# Finding the pressure that gives P4S5 (P2_1/m) the desired band gap

The search described below seeks the pressure at which P4S5 (P2_1/m) has a band gap of 2.40 eV, within 0.02 eV, with every run done with r2SCAN+D3(BJ) in VASP 6.6.1. Runs are available at 0, 1, 2 and 3 GPa and at no other settings, which means the setting in question can only be one of these.

The search begins at 0 GPa, where the result is 2.55 eV.

The first run sat at one end of the available settings, and its value came out too high. That left settings on one side only, so the search moved to 2 GPa, which gave 2.36 eV.

With the target enclosed by the runs at 0 GPa and 2 GPa, the calculation is repeated at 1 GPa, in between, yielding 2.46 eV.

Although 2.40 eV falls between the results of the adjacent settings 1 GPa and 2 GPa, neither lies within the tolerance, so the search ends without a match. The best available setting is 2 GPa, giving 2.36 eV, and interpolating linearly between the two results gives about 1.6 GPa.

The table below lists every run described above, in the order in which it was carried out.

| pressure (GPa) | band gap (eV) |
|---|---|
| 0 | 2.55 |
| 2 | 2.36 |
| 1 | 2.46 |